### Strain along [0001] under uniaxial stress required for a given minimum direct gap of ZnS (wurtzite)

This search looks for the strain along [0001] under uniaxial stress that gives ZnS (wurtzite) a minimum direct gap of 2.013 eV, allowing 0.004 eV. All runs are done in Elk with PBE. Runs are possible only at the following settings: -0.5, 0, +0.5 and +1 %.

Run 1 is made at +0.5 %. Result: 2.043 eV. Since the value is too high and its dependence on the setting is not yet known, a second run is made at 0 %. It gives 2.072 eV. Fitting a straight line to the last two results puts the target near +1.02 %. The run is made at +1 %, the nearest available setting, and gives 2.013 eV. The result matches 2.013 eV within the tolerance. The search ends here.